We seek, among 10 crystals that contain aluminium, a crystal with an effective hole mass of 0.41 mₑ. A deviation of 0.02 mₑ is accepted. Each candidate is calculated separately with r2SCAN+D4, using VASP 6.6.1. The crystal structures had been relaxed beforehand with PBEsol. Earlier calculations give the band gap for every candidate. The following table lists them.

\begin{tabular}{lr}
\hline
candidate & band gap (eV) \\
\hline
Al4AsP3 (R3m) & 1.596 \\
Al2GaInSb4 (Pmm2) & 0.786 \\
Al2Ga2AsP3 (Pm) & 1.528 \\
AlInO3 (R-3c) & 2.776 \\
AlGa2N3 (Imm2) & 2.955 \\
AlGaIn2S6 (R3) & 1.565 \\
Al2In3P5 (I-4m2) & 1.673 \\
AlInS3 (R32) & 2.215 \\
InAlN2 (R3m) & 1.266 \\
AlB2N3 (Imm2) & 3.583 \\
\hline
\end{tabular}

The choice is guided by a trend. For crystals that contain aluminium, those with a larger band gap mostly show a larger effective hole mass.

First, AlGa2N3 is calculated. Its effective hole mass is 0.50 mₑ.

The value is too high. A smaller band gap is called for, so AlInO3 comes next (2.776 eV). The result is 6.05 mₑ.

This result for AlInO3 runs against the rule of thumb. Other factors besides the band gap play a part. The search proceeds. Result above target. Next candidate Al2GaInSb4, whose band gap of 0.786 eV is smaller. It gives 0.13 mₑ.

The result lies below the target. We therefore turn to a crystal with a larger band gap: InAlN2, at 1.266 eV. Its value is 0.42 mₑ.

This crystal meets the requirement, and the search ends.